**A search for a given transverse speed of sound among crystals that contain germanium**

Which of 11 crystals that contain germanium has a transverse speed of sound of 5.546 km/s, within 0.070 km/s? The transverse speed of sound is calculated with PW91 in VASP 6.6.1, one candidate at a time.

The mean atomic mass of each candidate is already known and is listed below:

```
candidate,mean atomic mass (u)
SiGe5 (P-3m1),65
GeTe (R3m),100
ZrPtGe (half-Heusler),120
TiNiGe (half-Heusler),60
SiGe (zinc blende),50
SiGe (NiAs type),50
Si6GeSn (R3m),45
SiGe (wurtzite),50
GeS (rock salt),52
HfPtGe (half-Heusler),149
SiGeO4 (Cmmm),27
```

To pick the next candidate, we use a trend seen in earlier results for crystals that contain germanium: a higher mean atomic mass mostly comes with a lower transverse speed of sound. The first candidate is GeS, with a transverse speed of sound of 3.349 km/s. That is too low, so the next candidate should have a lower mean atomic mass: SiGeO4, with 27 u. It gives 5.576 km/s. Since the result lies within the tolerance, the search is over and this crystal is the one sought.